The task is to find the strain along [1-100] under uniaxial stress that brings the volume per atom of InCuO2 (R-3m) to 13.757 Å³, within 0.005 Å³. Each run is a calculation with SevenNet-l3i5+D3(BJ) in SevenNet 0.13.0. The calculations are limited to the settings -1.5, -1, -0.5 and 0 %.

We begin at 0 %. The result is 13.848 Å³. We have a value that is too high. It is known that stretching a crystal usually gives it more volume. That points the search toward -0.5 %. With -0.5 % we obtain 13.817 Å³. A straight line through the last two runs reaches the target at about -1.47 %. The nearest available setting is -1.5 %. It gives 13.756 Å³. The result agrees with the target 13.757 Å³ within the tolerance. We stop after three runs.